Question: which of 16 crystals that contain silicon has a longitudinal speed of sound of 6.6 km/s, within 0.2 km/s? The longitudinal speed of sound is calculated with PET-OMat-S in UPET, one candidate at a time. Volume per atom for each candidate, from earlier calculations:

<table>
<tr><th>candidate</th><th>structure</th><th>volume per atom (Å³)</th></tr>
<tr><td>Zr3TaSi8</td><td>C222</td><td>16.1</td></tr>
<tr><td>TaNbW2Si5</td><td>Cm</td><td>15.0</td></tr>
<tr><td>Ni3Ru2Si10</td><td>Immm</td><td>14.1</td></tr>
<tr><td>HfNbSi2</td><td>Pmmm</td><td>16.8</td></tr>
<tr><td>ZrPdSi2</td><td>Pmn2_1</td><td>15.9</td></tr>
<tr><td>Si4GePbN8</td><td>I-4</td><td>11.2</td></tr>
<tr><td>PdIr3Si3Ge</td><td>Pm</td><td>15.1</td></tr>
<tr><td>Y4MnFe3Si4</td><td>P-4m2</td><td>17.9</td></tr>
<tr><td>TaSi5C6</td><td>P31m</td><td>11.1</td></tr>
<tr><td>Si3Pb3N8</td><td>P-6</td><td>14.1</td></tr>
<tr><td>Si7Ge3Sn4</td><td>Imm2</td><td>25.2</td></tr>
<tr><td>Si6SnPb</td><td>R3m</td><td>24.3</td></tr>
<tr><td>ZrNi2IrSi4</td><td>Pm</td><td>14.3</td></tr>
<tr><td>TiTaSiGe</td><td>Pm</td><td>15.8</td></tr>
<tr><td>NbSi2C3</td><td>P3m1</td><td>11.8</td></tr>
<tr><td>CoNi4Si10</td><td>I4/m</td><td>13.1</td></tr>
</table>

For crystals that contain silicon, earlier results indicate that the longitudinal speed of sound is mostly lower where the volume per atom is larger. The search uses this to decide which candidate to try.

1. First candidate: Si3Pb3N8, with 4.9 km/s.
2. The result is below the target. TaSi5C6 has a smaller volume per atom (11.1 Å³) and is tried next. It gives 8.7 km/s.
3. The last two results, joined by a straight line, point to a volume per atom of about 12.8 Å³. CoNi4Si10, at 13.1 Å³, is the closest left. It gives 6.5 km/s.

That matches 6.6 km/s. Search done after three runs.